A hunt through films that contain tungsten for a given surface energy

This search runs through 10 films that contain tungsten, one PET-OMAD-S calculation in UPET 0.3.1 at a time, until a surface energy of 1.90 J/m², within 0.09 J/m², turns up. The table below shows the mean nearest-neighbour distance of every candidate, taken from earlier calculations.

```
candidate	crystal structure	film	mean nearest-neighbour distance (Å)
Li2WGeO6(11-20)	R-3	7.6 Å	1.8374
W2Si3Ge(010)	Amm2	9.2 Å	2.5404
CuW(110)	P4/mmm	3.7 Å	2.4733
TiWO4(100)	Cmmm	6.7 Å	1.8764
TiWSi4(010)	Amm2	6.7 Å	2.5179
Ta3WMo2(010)	Amm2	9.6 Å	2.6201
NbWMo(010)	Fmm2	11.2 Å	2.7002
Ta2W2Mo3(110)	C2/m	8.7 Å	2.6344
IrWO4(010)	Cmmm	10.0 Å	1.9539
TaWN2(11-20)	P3m1	6.1 Å	1.9789
```

In earlier results for films that contain tungsten, candidates whose mean nearest-neighbour distance is larger mostly have a surface energy that is higher. This guides which one the search tries.

1. TiWO4(100) goes first, with a surface energy of 1.04 J/m².
2. The result falls short. The next candidate, TaWN2(11-20), has a larger mean nearest-neighbour distance of 1.9789 Å and yields 1.41 J/m².
3. To raise the value, we try CuW(110), with a mean nearest-neighbour distance of 2.4733 Å, which is larger. It returns 2.37 J/m².

After three runs, the search ends without a match. The results so far and the rule that guides the search put the mean nearest-neighbour distance of the wanted crystal between 1.9789 Å and 2.4733 Å, yet none of the untried candidates falls in that range. The closest result belongs to CuW(110), at 2.37 J/m².